The task is to find the pressure that brings the Grüneisen parameter of CuI (zinc blende) to 1.18, within 0.01. Each run is a calculation with LDA in VASP. The calculations are limited to the settings 0, 0.5, 1 and 2 GPa.

Start with a run at 1 GPa. This gives 1.13. This is too low. One run alone does not tell us which way to go, so we try 0 GPa. It gives 1.23. A linear estimate from the last two runs gives about 0.50 GPa. The nearest setting we can use is 0.5 GPa. There the value is 1.18. The tolerance is met. The search took three runs.